The question was which of 10 crystals that contain aluminium has a minimum direct gap of 1.28 eV, within 0.10 eV. We calculated the minimum direct gap for one candidate at a time with PBE in VASP 6.6.1.

The volume per atom of each candidate was already known from earlier calculations and is listed below.

| candidate | structure | volume per atom (Å³) |
|---|---|---|
| Al3Ga2Sb3As2 | Cm | 27.439 |
| Al5As2P3 | Imm2 | 21.879 |
| Mg4NbAlO8 | I-4 | 12.890 |
| AlInAs2 | P3m1 | 26.411 |
| Al2Ga2AsP3 | Amm2 | 21.522 |
| ScAlMgO4 | R3m | 11.048 |
| Al4Sb3As | Amm2 | 28.513 |
| Al3In4P7 | R3m | 23.919 |
| YAlInN3 | Cm | 14.662 |
| AlGa4P5 | I-4 | 20.851 |

Earlier results for crystals that contain aluminium showed that those with a larger volume per atom mostly have a smaller minimum direct gap. This guided the choice of candidates.

For Al3Ga2Sb3As2, the first candidate, the result was 0.36 eV.

The value was below the target. We moved to a smaller volume per atom and took Al3In4P7 (23.919 Å³), which gave 1.19 eV.

That matched the target of 1.28 eV, and no further crystals were checked.